This memo reports a search for the pressure at which AlInO3 (P6_3/mmc) has a lattice parameter a of 3.2436 Å, to within 0.0020 Å. All runs use PBEsol+D3(BJ) in SIESTA 5.4.2. Only the following settings can be checked: 0, 3, 6 and 9 GPa.

Starting at 9 GPa yields 3.2131 Å.

So far the value is too low, and pressure usually shortens the lattice parameters. On that basis 3 GPa is next. Outcome: 3.2431 Å.

Since this is within tolerance, the search ends after two runs.